Matching a target band gap within a set of crystals that contain lead

Our target is a band gap of 3.3 eV, within 0.1 eV, among 8 crystals that contain lead. Candidates are calculated one at a time with mBJ in VASP. The geometries used throughout were relaxed beforehand with r2SCAN, a different method from the one used for the properties. The table below gives the mean atomic mass of each candidate, which is known beforehand.

```
candidate      structure  mean atomic mass (u)
NbInPb2O6         P4/mmm                    72
CaZr2PbO6         P4/mmm                    53
CaZrTiPbO6           I-4                    48
SnPb4S5             Immm                   111
CdPbS2              P3m1                    96
NbAlPb2O6           Amm2                    63
TiSnPb2O6          Fm-3m                    68
Ba2SrSn4PbO12     I4/mmm                    62
```

For crystals that contain lead, earlier results indicate that the band gap is mostly smaller where the mean atomic mass is higher. We rely on this when choosing candidates.

First in line is CaZr2PbO6. Its band gap is 4.0 eV.

This is too high, so we turn to a crystal with a higher mean atomic mass: TiSnPb2O6, whose mean atomic mass is 68 u. It gives 3.3 eV.

This is close enough to 3.3 eV to satisfy the tolerance, and we take this crystal as the result.